Screening crystals that contain arsenic by minimum direct gap

The question was which of 10 crystals that contain arsenic has a minimum direct gap of 0.350 eV, within 0.070 eV. I calculated the minimum direct gap one candidate at a time with HSE06 in VASP 6.6.1. All structures had been relaxed beforehand with r2SCAN.

Each candidate's mean atomic mass was known in advance:

| candidate | structure | mean atomic mass (u) |
|---|---|---|
| AlGa2InAs4 | P-42m | 72.6 |
| TaNb2AsO10 | Amm2 | 43.0 |
| NaSrAs | half-Heusler | 61.8 |
| AlBAs2 | P3m1 | 46.9 |
| LuPb2AsO6 | P4/mmm | 76.0 |
| MgCdAsCl | P3m1 | 61.8 |
| GaInAsP | R3m | 72.6 |
| AlGa4Sb2As3 | R3m | 77.4 |
| In4As3P | R3m | 89.4 |
| B3AsP2 | Cmc2_1 | 28.2 |

To choose, I relied on what earlier results show for crystals that contain arsenic: where the mean atomic mass is higher, the minimum direct gap is mostly smaller.

1. AlBAs2 came first and gave 1.031 eV.
2. Too high, so I picked MgCdAsCl, whose mean atomic mass of 61.8 u is higher. Its result was 0.358 eV.

Since this is within the tolerance, this crystal is the answer, found after two runs.